Candidates are calculated one after another until one has a defect formation energy of 4.336 eV, within 0.200 eV. The pool holds 13 argon interstitials. The method is PBEsol in VASP. The following table shows the maximum shift of a host atom for each candidate. The values come from earlier calculations.

\begin{tabular}{lrrr}
\hline
candidate & crystal structure & defect & max. shift of a host atom (Å) \\
\hline
La3AgSiS7 & P6\_3 & Ar interstitial, cell of 25 atoms & 1.1 \\
Cd3TeSeS & P3m1 & Ar interstitial, cell of 25 atoms & 0.2 \\
Si5GeN8 & Pm & Ar interstitial, cell of 29 atoms & 0.3 \\
YSc2InN4 & Pmmm & Ar interstitial, cell of 33 atoms & 0.6 \\
LaNbO4 & I4\_1/a & Ar interstitial, cell of 25 atoms & 0.5 \\
Sc3AlN4 & P-43m & Ar interstitial, cell of 33 atoms & 1.9 \\
AlIn3N4 & Pm & Ar interstitial, cell of 33 atoms & 1.6 \\
GaSb & zinc blende & Ar interstitial, cell of 33 atoms & 0.2 \\
SrGa2Se4 & Cccm & Ar interstitial, cell of 29 atoms & 0.1 \\
KMgBi & P4/nmm & Ar interstitial, cell of 25 atoms & 0.2 \\
WO3 & ReO3 type & Ar interstitial, cell of 33 atoms & 0.0 \\
Mg2Sc & P6\_3/mmc & Ar interstitial, cell of 25 atoms & 0.4 \\
SiGe & wurtzite & Ar interstitial, cell of 37 atoms & 0.2 \\
\hline
\end{tabular}

Earlier results for argon interstitials show a trend. Those with a larger maximum shift of a host atom mostly have a higher defect formation energy. This guides the choice of candidate. The first candidate is the Ar interstitial in WO3. Its defect formation energy comes out as 1.767 eV. The value is too low. The search moves to a larger maximum shift of a host atom. For the Ar interstitial in YSc2InN4, with 0.6 Å, the result is 9.216 eV. The value is too high. The search moves to a smaller maximum shift of a host atom. For the Ar interstitial in SrGa2Se4, with 0.1 Å, the result is 0.663 eV. If the last two results are joined by a straight line, the target corresponds to a maximum shift of a host atom of roughly 0.3 Å. Among those not yet calculated, the Ar interstitial in Si5GeN8 (0.3 Å) is nearest, and the result is 2.817 eV. The linear estimate from the last two results is a maximum shift of a host atom of roughly 0.4 Å. The Ar interstitial in Mg2Sc, with 0.4 Å, is the closest of those left, and its result is 4.454 eV. The crystal matches the target within the tolerance. No further candidates are needed.